Here the aim is to adjust the biaxial strain in the (100) plane until the volume per atom of GaAlN2 (Pm) comes within 0.020 Å³ of 8.845 Å³. Each run is a calculation with PET-OMat-S+D3(BJ) in UPET. Only the settings -1.5, -0.75, 0, +0.75 and +1.5 % are available for the calculations.

The first run, at +0.75 %, gives 8.947 Å³. The current value is too high. From physics we expect the following: stretching a crystal usually gives it more volume. Following this, we continue with -0.75 % and obtain 8.750 Å³. A straight line through the last two results reaches the target at about -0.03 %. The nearest available setting is 0 %, which gives 8.848 Å³. This is within the tolerance of the target, so the search ends here after three runs.